# Determination of the biaxial strain in the (0001) plane that yields a prescribed strain normal to the plane in BN (P-6m2)

At which biaxial strain in the (0001) plane does the strain normal to the plane of BN (P-6m2) come to −0.05 %, within 0.01 %? This is determined below with rev-vdW-DF2 in VASP 6.6.1. The settings considered here are restricted to -1.6, -0.8, +0.8 and +1.6 %.

A first calculation at −1.6 % gives −0.10 %. The first calculation used the setting at one end of the range and gave a value below the target. The search was accordingly restricted to the remaining side, where −0.8 % yielded −0.05 %. This lies within the tolerance, and the search was concluded after two runs.